# Which of the films that contain zinc reaches the target ionisation energy

We ask which of 11 films that contain zinc has an ionisation energy of 5.962 eV, within 0.030 eV, and calculate the ionisation energy one candidate at a time with PBEsol in Quantum ESPRESSO. Earlier calculations give the band gap of each candidate, as the table lists.

| candidate | crystal structure | film | band gap (eV) |
|---|---|---|---|
| Zn2Cd3Se2S3(11-20) | R3m | 8.1 Å | 1.709 |
| Zn4CdTe2Se3(11-20) | R3m | 8.3 Å | 1.644 |
| MgZnSe2(11-20) | R3m | 10.2 Å | 2.129 |
| ZnCd3Se4(11-20) | P3m1 | 6.3 Å | 1.830 |
| MgZnCdTe3(10-10) | P6_3mc | 7.7 Å | 1.654 |
| ZnCd2Te3(110) | Cmc2_1 | 13.2 Å | 1.443 |
| Zn4TeS3(11-20) | P3m1 | 3.9 Å | 2.904 |
| MgZn3Hg2O6(100) | C2 | 10.1 Å | 0.736 |
| ZnCdSeS(11-20) | P3m1 | 6.1 Å | 2.076 |
| ZnGeAsP(11-20) | R3m | 7.8 Å | 0.377 |
| ZnCd4Te4Se(11-20) | R3m | 4.5 Å | 1.979 |

The search draws on earlier results for films that contain zinc, in which the ionisation energy is mostly higher where the band gap is larger.

The search starts with Zn2Cd3Se2S3(11-20) and yields 5.888 eV. Since the value lies below the target, we choose a larger band gap and calculate ZnCd3Se4(11-20) (1.830 eV), which gives 5.855 eV. The rule of thumb fails for ZnCd3Se4(11-20), whose result moves away from the target, showing that the band gap does not settle everything. The search proceeds. Since the value lies below the target, we choose a larger band gap and calculate ZnCdSeS(11-20) (2.076 eV), which gives 5.980 eV. This crystal is the one the search looks for, so it ends here.